Among 17 crystals of space group P2/m that contain tellurium, the aim is to find one whose shear modulus equals 33.4 GPa to within 1.0 GPa. Candidates are calculated one after another with MACE-MPA-0 in MACE 0.3.16. Earlier calculations provide the mean nearest-neighbour distance for all candidates. These values are collected below.

```
candidate,mean nearest-neighbour distance (Å)
HgSnPb2Te4,3.1642
Pb4Te2SeS,3.1231
Zn4Te2SeS,2.6889
Sn4Te2SeS,3.0338
Co3PtTe4,2.6394
Hg4Te2SeS,2.9291
Pb8TeSe6S,3.1019
HfMoTe2Se2,2.6691
ZnSnPb2Te4,3.0866
Co3NiTe4,2.6269
Zr2TiSnTe8,2.8549
Zr2HfSnTe8,2.9169
HfWTe2Se2,2.6643
Pb4TeSeS2,3.0587
Co3CuTe4,2.6276
BeSnPb2Te4,2.9044
IrMoTe2Se2,2.5733
```

Among crystals of space group P2/m that contain tellurium, a larger mean nearest-neighbour distance mostly goes with a smaller value of shear modulus, according to earlier results. The search makes use of this.

1. Starting with Co3NiTe4, the shear modulus is found to be 45.0 GPa.
2. This result is too high, so the next candidate has a larger mean nearest-neighbour distance: Zr2TiSnTe8, with 2.8549 Å. It gives 8.3 GPa.
3. A straight line through the last two results places the target at a mean nearest-neighbour distance of about 2.6990 Å. Of the remaining candidates, Zn4Te2SeS comes closest with 2.6889 Å, and it gives 26.9 GPa.
4. A linear estimate from the last two results puts the target near a mean nearest-neighbour distance of 2.6309 Å. The nearest remaining candidate is Co3CuTe4 (2.6276 Å), which yields 33.1 GPa.

This is the crystal that was looked for, and the search ends.